# Finding the biaxial strain in the (100) plane at which CdPd2Pt (C2/m) reaches a target volume per atom

The question is at which biaxial strain in the (100) plane the volume per atom of CdPd2Pt (C2/m) reaches 15.74 Å³, within 0.02 Å³. This can be answered with calculations using PBEsol in VASP 6.6.1. Of all the settings one might want, only 0, +0.75, +1.5 and +2.25 % can actually be computed.

Starting at 0 %, the calculation gives 15.61 Å³. So far the result is too low, and because stretching a crystal usually gives it more volume, the search moves to +1.5 %. That run gives 15.88 Å³. Fitting a straight line to the last two runs gives roughly +0.72 %. Taking the nearest available setting, +0.75 %, the result is 15.74 Å³. That falls within the tolerance around the target, which ends the search.